Among 11 crystals of space group Fm-3m, one is to be found whose mean nearest-neighbour distance equals 3.164 Å within a tolerance of 0.040 Å. The candidates are calculated one after another, with PBEsol+D3 in SIESTA 5.4.2.

The mean atomic mass of each candidate is already known and is listed below.

```
candidate  mean atomic mass (u)
Li3Sb                        36
NaAsF6                       26
Rb2SnF6                      45
K6I3N                        63
Rb2KAlF6                     35
Cs2SnI6                     127
Ag2SiF6                      40
Cs2SiF6                      45
KLaSn2O6                     51
Rb2NaAlF6                    33
Ca6GeSnO2                    46
```

Earlier results for crystals of space group Fm-3m show that those with a higher mean atomic mass mostly have a larger mean nearest-neighbour distance. This is used to guide the choice of the next candidate.

For Ca6GeSnO2, taken first, the mean nearest-neighbour distance comes out as 2.544 Å. Since the result falls short of the target, the next candidate should have a higher mean atomic mass. K6I3N is chosen (63 u), and 2.971 Å is obtained. As the result is too low, Cs2SnI6 is taken next, its mean atomic mass of 127 u being higher. The calculation gives 3.136 Å. The search is concluded here, as this crystal gives the required value.